Here we search among crystals. There are 8 crystals of space group Cm to choose from. We want a minimum direct gap of 0.692 eV (within 0.040 eV). Each calculation uses SIESTA with PBE+D3 and covers one candidate. Keep in mind where the structures come from. They were relaxed earlier with PBE. Below is the known mean atomic mass of each candidate.

\begin{tabular}{lr}
\hline
candidate & mean atomic mass (u) \\
\hline
Al3GaIn2N6 & 38.70 \\
MgZn5O6 & 37.27 \\
ZnCdHgS3 & 79.09 \\
Al2AsP & 39.96 \\
AlGaIn2S6 & 51.87 \\
AlGaInAs3 & 72.72 \\
Ga3As2P & 65.00 \\
Zn2Cd3TeSe4 & 91.15 \\
\hline
\end{tabular}

We can use a trend seen in crystals of space group Cm. Those with a higher mean atomic mass mostly have a smaller minimum direct gap.

We begin with Al2AsP. Its calculated minimum direct gap is 1.777 eV. Above the target, so the next candidate should have a higher mean atomic mass. Zn2Cd3TeSe4, at 91.15 u, gives 0.710 eV. This crystal is the one we were looking for.